The goal is to find, among 12 crystals that contain ruthenium, one with a density of 10.70 g/cm³ ± 0.30 g/cm³. Each candidate is calculated with r2SCAN in the unnamed plane-wave code. The mean atomic mass is available for each candidate beforehand:

| candidate | mean atomic mass (u) |
|---|---|
| Al3NiCuRu (P3m1) | 51 |
| RuPb2 (P4/mmm) | 172 |
| CoNiRuSi6 (P3m1) | 43 |
| Al2CoRu (P4/mmm) | 53 |
| NbCuRhRu (P4mm) | 90 |
| RuWN (R3m) | 100 |
| K2TaRuO6 (Fm-3m) | 46 |
| Al4CuRu (P4/nmm) | 45 |
| RuSi (zinc blende) | 65 |
| RuGe (CsCl type) | 87 |
| K2NbRuO6 (Fm-3m) | 37 |
| TiTaRu2 (P-6m2) | 108 |

The choice of candidate follows a trend seen in earlier results for crystals that contain ruthenium: a higher mean atomic mass mostly comes with a higher density.

The first candidate is Al4CuRu, with a density of 4.66 g/cm³.

That is too low, so a crystal with a higher mean atomic mass comes next: RuWN, with a mean atomic mass of 100 u. It gives 14.24 g/cm³.

A straight line through the last two results puts the target at a mean atomic mass of about 80 u. Of the remaining candidates, RuGe comes nearest (87 u) and gives 10.59 g/cm³.

This is the crystal the search was looking for.